For LuAuSi (P-6m2), the aim is a density of 11.770 g/cm³, within 0.010 g/cm³, and the quantity to be varied is the strain along [0001] under uniaxial stress. The calculations were carried out at the PBEsol level in SIESTA 5.4.2. Calculations are, however, available only at 0, +0.75, +1.5 and +2.25 %, so the answer must be drawn from these settings alone.

A first calculation at 0 % produces 11.904 g/cm³.

+0.75 % is the setting taken next. The reasoning is straightforward: the value is at present too high, and stretching a crystal usually lowers its density. At +0.75 % the calculation gives 11.844 g/cm³.

Taking the last two results to lie on a straight line gives an estimate of about +1.67 %, and the run is made at the nearest available setting, +1.5 %. It gives 11.791 g/cm³.

The change was in the right sense but too small, and +2.25 %, beyond the last setting, is tried next. This yields 11.737 g/cm³.

Between the neighbouring settings +1.5 % and +2.25 % the result passes through the target of 11.770 g/cm³, but neither setting brings it within the tolerance. The nearest result is that of +1.5 %, namely 11.791 g/cm³. Interpolating linearly, the target would be reached at approximately +1.79 %.